**Finding the pressure that gives ZrWO5 (Pmm2) its desired volume per atom**

At which pressure does the volume per atom of ZrWO5 (Pmm2) reach 12.347 Å³, within 0.100 Å³? Calculations with PBE in the unnamed plane-wave code are used to answer this question. Within this study, a crystal can be computed at 0, 5, 10 and 20 GPa only.

Starting at 20 GPa gives a value of 11.933 Å³. It is well established that pressure lowers the volume per atom. As the current result was too low, the setting 5 GPa was the sensible next choice, and it returned 13.056 Å³.

On a linear estimate from the last two runs, the target lies near 14.5 GPa. The nearest setting on offer is 10 GPa, with a result of 12.573 Å³. The search ended without a match. The target of 12.347 Å³ falls between the results for the adjacent settings 10 GPa and 20 GPa, but both miss it by more than the tolerance allows. The nearest result came from 10 GPa, with 12.573 Å³. Interpolating linearly between the two suggests the target would be reached at about 13.5 GPa.